To find which of 12 crystals that contain calcium has an elastic constant C12 of 19 GPa within 2 GPa, candidates are calculated one at a time with PET-MAD-S 1.6+D3(BJ) in UPET 0.3.1. The table below lists the volume per atom of every candidate, taken from earlier calculations.

```
candidate     structure  volume per atom (Å³)
Ca2BrCl3           P3m1                 28.62
CaPbF4             R-3m                 15.30
CaAlSbO          P6_3mc                 20.95
Ba3CaH8           Pm-3m                 18.36
CaHfS3              R32                 23.07
CaAlAsO          P6_3mc                 18.17
BaSrCa2N2Cl2        R3m                 21.62
CaSe          rock salt                 25.72
CaAlBiO          P6_3mc                 21.96
CaAlPO           P6_3mc                 17.22
Sr2CaF6           P-3m1                 15.17
CaPb3I8           P-3m1                 41.94
```

Among crystals that contain calcium, a larger volume per atom has mostly gone with a lower elastic constant C12 in earlier results, and the search uses this as a guide.

For the first candidate, Ca2BrCl3, the result is 12 GPa. Since the value is too low, the search turns to a smaller volume per atom, choosing CaSe (25.72 Å³). It gives 18 GPa. Since the value is within the tolerance, this crystal is the answer, and no further crystals need to be checked.